**Finding the right density among crystals of space group Pmm2 that contain sulfur**

We have 9 crystals of space group Pmm2 that contain sulfur to choose from. We want one with a density of 6.09 g/cm³, give or take 0.10 g/cm³. Each candidate is calculated in turn with rev-vdW-DF2 in VASP.

Each candidate comes with a known mean atomic mass, listed here:

| candidate | mean atomic mass (u) |
|---|---|
| Cd4Se3S | 89.83 |
| CrWSn2S8 | 60.81 |
| MgGeCS | 35.25 |
| W2Se3S | 106.11 |
| TiWMo2S8 | 56.67 |
| CrGaS2Br2 | 57.61 |
| CrGaS2Cl2 | 42.79 |
| Ni2SBr2O | 54.21 |
| Cr2SCl2O | 37.16 |

Earlier results for crystals of space group Pmm2 that contain sulfur link the two properties: a higher mean atomic mass mostly comes with a higher density. This holds for crystals of space group Pmm2 that contain sulfur, and we use it to guide the choice.

We start with CrGaS2Br2. The result is 4.21 g/cm³.

The result is too low. We move to a higher mean atomic mass and take Cd4Se3S (89.83 u). It gives 6.12 g/cm³.

That is close enough to 6.09 g/cm³. This crystal is the one we wanted.